At which share of Sc replaced by Ga does ScAlN2 (R-3m) reach a volume per atom of 10.00 Å³, within 0.05 Å³? PBE calculations in the unnamed plane-wave code answer this. Runs are possible only at 0, 33.3, 66.7 and 100 %.

Start at 33.3 %, which gives 9.70 Å³. Too low, and one run shows no direction, so a second run follows at 100 %: 9.08 Å³.

A straight line through the last two runs reaches the target near 1 %. The nearest available setting, 0 %, gives 9.98 Å³. This lies within the tolerance. Done after three runs.